Which of these 13 crystals of space group P-42m has a longitudinal speed of sound of 6.972 km/s, within 0.100 km/s? To find out, we calculate the longitudinal speed of sound candidate by candidate, with PET-MAD-S 1.6 in UPET.

We already know the mean atomic mass of each crystal, and the table gives these values.

| candidate | mean atomic mass (u) |
|---|---|
| B4Sb2AsP | 49 |
| Tl5CuSe8 | 123 |
| YAl2GaN4 | 34 |
| Al2GaBAs4 | 54 |
| Y4P2Se2S | 68 |
| MgZn2CdS4 | 49 |
| Y2TiAlN4 | 39 |
| In4SbAsP2 | 90 |
| In4AsPN2 | 74 |
| In4AsP2N | 76 |
| Y4P2SeS2 | 62 |
| MgZn2CdSe2S2 | 61 |
| Ga4Sb2AsP | 79 |

Among crystals of space group P-42m, a higher mean atomic mass has mostly gone together with a lower longitudinal speed of sound in earlier results. This helps us decide which candidate to try next. For In4AsPN2, the first crystal we calculate, the longitudinal speed of sound is 4.765 km/s. Since the value is too low, the next candidate should have a lower mean atomic mass. We take Y2TiAlN4, with 39 u, which gives 6.987 km/s. With this, the target of 6.972 km/s is met, and the search among the crystals ends.